## Screening crystals that contain hafnium for a target maximum atomic spin moment

The target is a maximum atomic spin moment of 1.3 μB, within 0.1 μB. There are 10 crystals that contain hafnium to choose from. Each is calculated in turn with LDA in GPAW. Relaxation of the structures was done earlier, with PBE. Earlier calculations report the density of states near the Fermi level for all candidates. The values are collected in the following table.

\begin{tabular}{lrr}
\hline
candidate & structure & DOS within 0.2 eV of the Fermi level (states/eV per atom) \\
\hline
HfRuPb2O6 & C2/m & 0.35 \\
Sr2HfRuO6 & C2/m & 0.31 \\
ZrHfCr2N4 & Cmmm & 0.37 \\
HfCoNiSi2 & I-4m2 & 0.79 \\
HfCo3P2 & P6/mmm & 0.95 \\
HfVNiSi2 & I-4m2 & 0.99 \\
HfFeGe & P-62m & 0.75 \\
Zr2HfVN4 & Pmm2 & 0.50 \\
Hf2CoPt3Si4 & P-4m2 & 0.63 \\
HfCrN2 & P4/mmm & 0.36 \\
\hline
\end{tabular}

We choose candidates using a trend in earlier results for crystals that contain hafnium. In these, the maximum atomic spin moment is mostly smaller when the density of states near the Fermi level is higher.

For HfCo3P2, the first candidate, the calculated maximum atomic spin moment is 0.2 μB. This is too low, so the next candidate has a lower density of states near the Fermi level: Hf2CoPt3Si4, with 0.63 states/eV per atom. It gives 0.2 μB. The result is below the target. The next choice is HfRuPb2O6, with a lower density of states near the Fermi level of 0.35 states/eV per atom. It gives 1.3 μB. The value fits the target within the tolerance. The search ends after three runs.